Si2As2O (Cmc2_1): finding the share of Si replaced by Ge that gives the wanted lattice parameter c

Here we look for a share of Si replaced by Ge that brings the lattice parameter c of Si2As2O (Cmc2_1) to 6.031 Å. The tolerance is 0.008 Å. The runs use PBEsol in VASP. Keep the available settings in mind. They are 0, 25, 50, 75 and 100 %, and nothing in between.

The first try is at 0 %, and it gives 6.017 Å. The first run sat at one end of the settings, and the value was too low. There is nowhere to go but the other way. So the next run uses 50 %, which gives 6.092 Å. The target lies between the results at 0 % and 50 %. So the next run is at 25 %, between the two. It gives 6.056 Å. Neither 0 % nor 25 % gives a result within the tolerance. These two settings sit next to each other, and 6.031 Å lies between what they give. So there is no setting left to try. The nearest result comes from 0 %: 6.017 Å. Joining the two results with a straight line gives about 9 % for the target.